Screening crystals that contain magnesium for a chosen value of formation energy

We search 13 crystals that contain magnesium for a formation energy of -0.52 eV/atom, within 0.10 eV/atom, calculating one candidate at a time with LDA in SIESTA 5.4.2. We begin from the volumes per atom obtained in earlier calculations, shown for each candidate in the table that follows.

```
candidate	structure	volume per atom (Å³)
CaMgS2	P4/mmm	19.60
MgSiO3	Cmcm	7.97
MgCdHg3Te5	Imm2	33.32
Mg5CdSe4S2	Cm	24.92
Mg4SiGeO8	P3m1	10.49
MgHf2ZnO6	R3	11.07
Mg2CdSe2S	Cmc2_1	25.19
Mg5Te4S	R3m	30.27
Mg2SiGeN4	Pc	11.08
SrMgS2	P4/mmm	22.25
Mg5HgO6	P-6m2	12.07
MgSnO3	P4mm	13.42
Mg2BiBr	R3m	32.16
```

Among crystals that contain magnesium, a larger volume per atom has mostly gone together with a higher formation energy in earlier results. This trend, which we apply only within crystals that contain magnesium, guides our choice.

Mg5CdSe4S2 is calculated first, and its formation energy is -1.23 eV/atom. Since the result is below the target, we turn to a crystal with a larger volume per atom, namely Mg2BiBr (32.16 Å³). It gives -0.58 eV/atom. This crystal satisfies the target of -0.52 eV/atom, which ends the search.